### Search for the biaxial strain in its plane that gives SnSe (single layer) a target band gap

At which biaxial strain in its plane does SnSe (single layer) have a band gap of 0.858 eV? A deviation of up to 0.006 eV is accepted. The search uses PBE calculations run in GPAW. No runs can be made at settings other than -0.75, 0, +0.75 and +1.5 %.

At +0.75 %, the first run gives 0.813 eV. The value falls short of the target. One result does not fix the direction. A second run at +1.5 % yields 0.856 eV. The target of 0.858 eV is met within the tolerance. The search stops here.